**Searching over the biaxial strain in its plane for a wanted film height of Re2WMo2S10 (single layer)**

We look for the biaxial strain in its plane at which Re2WMo2S10 (single layer) has a film height of 3.130 Å. A result within 0.008 Å of this counts as a match. All runs use PBE in the unnamed code. We cannot choose any setting we like here. The only ones we can run are 0, +1.2, +2.4 and +3.6 %.

The search starts at 0 %, where the result is 3.230 Å. With +1.2 %, the next run gives 3.184 Å. We chose this setting because the first run, made at one end of the range, gave a value that was too high, which leaves only the settings on one side. If we draw a straight line through the last two results, it meets the target at roughly +2.6 %. We take the closest available setting, +2.4 %, and get 3.143 Å. We moved in the right direction, but not far enough. So we go on to +3.6 % and get 3.105 Å. The search ends without a matching setting. The target of 3.130 Å lies between the results for +2.4 % and +3.6 %, which are neighbouring settings, but neither result is within the tolerance. The closer of the two is +2.4 %, with 3.143 Å. A straight line between the two results would reach the target at about +2.8 %.